**Selecting a crystal from crystals of space group P-6m2 by its Young's modulus**

We search 14 crystals of space group P-6m2 for a crystal with a Young's modulus of 117 GPa, accepting deviations up to 10 GPa. Each candidate is calculated separately with MACE-MPA-0 in MACE 0.3.16.

For each candidate, the volume per atom is already known from previous calculations, as the table shows.

| candidate | volume per atom (Å³) |
|---|---|
| TiCo4W | 12.272 |
| Sc5InN6 | 13.643 |
| Cu3Ag3Sn2 | 17.076 |
| LaYSc2O6 | 14.540 |
| AlGaAg2O4 | 12.017 |
| TaCrC2 | 11.603 |
| ScTaCO | 11.296 |
| WMo7N8 | 9.936 |
| BaCaO2 | 17.822 |
| AlCo2Ag | 13.375 |
| Y2Se2S | 30.371 |
| ScZrAg6 | 18.820 |
| AlCo2Cu | 11.739 |
| HgRu4Pb | 16.459 |

Earlier results for crystals of space group P-6m2 show that those with a larger volume per atom mostly have a lower Young's modulus, and this guides the choice of the next candidate. As the first candidate we take LaYSc2O6. Its Young's modulus comes out at 161 GPa. The result is above the target, so we continue with Cu3Ag3Sn2, a candidate with a larger volume per atom (17.076 Å³), and obtain 61 GPa. From the last two results on a straight line, the target lies at about 15.656 Å³ in volume per atom. The run on HgRu4Pb (16.459 Å³) gives 111 GPa. This crystal thus meets the target within the tolerance, which concludes the search after three runs.